At what biaxial strain in the (001) plane does the mean nearest-neighbour distance of CuSe2 (Pnnm) reach 2.466 Å, within 0.001 Å? This is determined by calculations with PBEsol in SIESTA 5.4.2. Runs can be carried out at the following settings only: -1.6, -0.8, 0, +0.8 and +1.6 %.

The initial run at 0 % gives a value of 2.460 Å. The value obtained is too low. Physically, stretching a crystal usually moves its atoms apart. The search accordingly proceeds to +0.8 %, with a result of 2.463 Å. A linear estimate through the two latest runs gives about +1.60 %. The run at the nearest setting, +1.6 %, yields 2.466 Å. The target is 2.466 Å, and this result falls within the tolerance. The search ends after three runs.